The aim was to find which of 10 crystals that contain boron has a band gap of 0.66 eV to within 0.07 eV. Candidates were calculated one after another with VASP 6.6.1 at the LAK level. All calculations were performed on geometries previously relaxed with PBE. The mean atomic mass of each candidate, which is already known, is listed in the following table.

```
candidate  structure  mean atomic mass (u)
Ga3BSb4N8         Pm                 51.19
GaB3Sb2P2        R3m                 50.95
Ga2InBP4        P3m1                 48.62
BP          wurtzite                 20.89
Ga2InBAs4       P3m1                 70.60
NaLiB2O4          C2                 14.44
OsBC           P-6m2                 71.02
Nb2BO           R-3m                 53.16
B5AsP2N2          Cm                 21.89
B2PN             R3m                 16.65
```

The choice of the next candidate was based on earlier results for crystals that contain boron, according to which a higher mean atomic mass is mostly accompanied by a smaller band gap.

1. The first candidate was Ga2InBAs4, for which a band gap of 0.00 eV was obtained.
2. The value being below the target, the next candidate was Nb2BO, which has a lower mean atomic mass (53.16 u). It gave 0.00 eV.
3. This result is too low, so a crystal with a lower mean atomic mass was chosen next: Ga2InBP4, whose mean atomic mass is 48.62 u. It gave 0.30 eV.
4. A crystal with a lower mean atomic mass was required, since the result was too low. For B5AsP2N2, with 21.89 u, the calculation yielded 0.62 eV.

Since this result lies within the tolerance, the search was concluded with this crystal.